Goal: the share of Se replaced by S at which the formation energy of Sc2Ge2Se5 (P-3m1) reaches −1.2010 eV/atom, within 0.0100 eV/atom. Calculations with rVV10 in the unnamed code answer this. The available settings are limited to 0, 40, 60, 80 and 100 %.

The first run, at 0 %, gives −1.0059 eV/atom.

Result of the first run: too high, at the end of the range of settings. The search therefore continues on the one remaining side, with 40 %, which gives −1.0992 eV/atom.

A linear estimate from the last two runs puts the target near 84 %. We run at 80 %, the closest available setting, and get −1.2072 eV/atom.

This is close enough to the target, and the search ends after three runs.